Among 10 crystals of space group I-4 that contain sulfur, I looked for one with an effective electron mass of 0.20 mₑ, give or take 0.01 mₑ. Each candidate was calculated separately with HSE06 in the unnamed code. These are the band gap values from earlier calculations, one per candidate:

```
candidate   band gap (eV)
Li2GaInS4             3.7
NaCdAgSiS4            2.6
CdCuAgSiS4            2.1
Na2GaInS4             3.4
LiCdAgSiS4            2.8
CdAgAuSiS4            1.7
AlGaS5                2.8
K2GaInS4              3.3
GaAg2BS4              2.8
GaInAu2S4             0.7
```

The earlier results for crystals of space group I-4 that contain sulfur point to a trend: a larger band gap mostly goes along with a larger effective electron mass. That's what guides the choice here.

CdCuAgSiS4 comes first, at 0.22 mₑ. Too high. Moving to a smaller band gap, the next candidate is CdAgAuSiS4 (1.7 eV), which gives 0.20 mₑ. It's within the tolerance, so this is the one. Total: two runs.